## Finding the biaxial strain in the (11-20) plane for a set mean nearest-neighbour distance in La2O3 (P-3m1)

The search varies the biaxial strain in the (11-20) plane until the mean nearest-neighbour distance of La2O3 (P-3m1) matches 2.413 Å within 0.002 Å, using MACE-MPA-0 in MACE. Only the settings -4.5, -3, -1.5 and 0 % are available for this search.

The initial setting is 0 %, and the result is 2.441 Å.
So far the result is too high, and stretching a crystal usually moves its atoms apart. The next run therefore uses −3 % and yields 2.412 Å.
This result is close enough to 2.413 Å, and the search ends after two runs.
Exactly 2.413 Å would follow at about −2.90 %, by interpolation between the runs.